**Finding the share of In replaced by Al that gives GaIn2As3 (Imm2) a wanted lattice parameter a**

The task: find the share of In replaced by Al at which GaIn2As3 (Imm2) has a lattice parameter a of 7.2094 Å, to within 0.0200 Å. Each run is a PET-OMat-S calculation in UPET 0.3.1. Only the settings 0, 25, 50, 75 and 100 % are available for runs.

The search begins at 0 %, which gives 7.4107 Å. The first result, taken at an end of the range, was too high. That leaves settings on one side only, so we go on with 25 %, which yields 7.3077 Å. A linear estimate from the last two runs points to about 49 %, so we run at 50 %, the closest setting, and get 7.2039 Å. That is close enough to the target of 7.2094 Å, and we are done after three runs.